# Screening crystals of three elements by band gap

Goal: find, among 13 crystals of three elements, a crystal whose band gap is within 0.100 eV of 1.051 eV. The band gap of each candidate is calculated separately with PBEsol+D3 in SIESTA. The candidates and their formation energies, as obtained in earlier calculations, are as follows.

```json
[
  {"candidate": "Ge3Sn3N8", "structure": "Pm", "formation energy (eV/atom)": -0.03},
  {"candidate": "Al4Se3S", "structure": "R3m", "formation energy (eV/atom)": -0.75},
  {"candidate": "Ga4Se3S", "structure": "R3m", "formation energy (eV/atom)": -0.63},
  {"candidate": "Cd3Te2S", "structure": "I-4m2", "formation energy (eV/atom)": -0.37},
  {"candidate": "MgSn3O4", "structure": "I4mm", "formation energy (eV/atom)": -1.62},
  {"candidate": "AsPTe3", "structure": "P2/m", "formation energy (eV/atom)": 0.06},
  {"candidate": "BaSrO4", "structure": "I422", "formation energy (eV/atom)": -2.03},
  {"candidate": "K3BrCl2", "structure": "P-3m1", "formation energy (eV/atom)": -2.22},
  {"candidate": "CsKS3", "structure": "Cmc2_1", "formation energy (eV/atom)": -1.19},
  {"candidate": "Si3Ge3N8", "structure": "Pm", "formation energy (eV/atom)": -0.83},
  {"candidate": "Ga3P2N", "structure": "Cc", "formation energy (eV/atom)": -0.43},
  {"candidate": "KIO4", "structure": "I4_1/a", "formation energy (eV/atom)": -0.71},
  {"candidate": "Ga3AlAs4", "structure": "Cm", "formation energy (eV/atom)": -0.35}
]
```

Within crystals of three elements, earlier results link a higher formation energy to a smaller band gap in most cases. Candidates are chosen with this in mind. The first candidate is Ge3Sn3N8, with a band gap of 0.475 eV. Since the value is below the target, the next candidate has a lower formation energy: Ga3AlAs4 at -0.35 eV/atom, giving 0.717 eV. The last two results, on a straight line, place the target near a formation energy of -0.79 eV/atom. We take Si3Ge3N8, the closest of the rest at -0.83 eV/atom, and obtain 3.244 eV. From a straight line through the last two points, the target lies at a formation energy of about -0.41 eV/atom, so Ga3P2N, the nearest remaining candidate at -0.43 eV/atom, is next and gives 1.111 eV. The search therefore ends: this is the crystal sought.